Screening crystals that contain cadmium for a target extinction coefficient at 193 nm

Which of 8 crystals that contain cadmium has an extinction coefficient at 193 nm of 2.138 within 0.010? Candidates calculated in turn with mTASK using VASP 6.6.1. Structures relaxed beforehand with r2SCAN.

Known values of band gap from previous calculations, per candidate:

```
candidate	structure	band gap (eV)
CdS	rock salt	1.37
CdSnP2	P-4m2	0.97
Cd3HgS4	Pm-3m	0.00
CdHgS2	P4/mmm	0.00
CdSiP2	P-4m2	1.29
CdGeP2	P-4m2	0.62
CdPbP2	P-4m2	0.00
CdHg3S4	Pm-3m	0.00
```

Earlier results for crystals that contain cadmium show that a larger band gap mostly goes with a higher extinction coefficient at 193 nm. This guides the choice of candidates here. Run 1, CdS: extinction coefficient at 193 nm 2.355. Above target. The next candidate, CdGeP2, has a smaller band gap of 0.62 eV and returns 2.161. Too high, so the search moves to a smaller band gap. Cd3HgS4, with 0.00 eV, gives 2.135. That meets the target of 2.138, so this crystal is the one looked for. Stopped after three runs.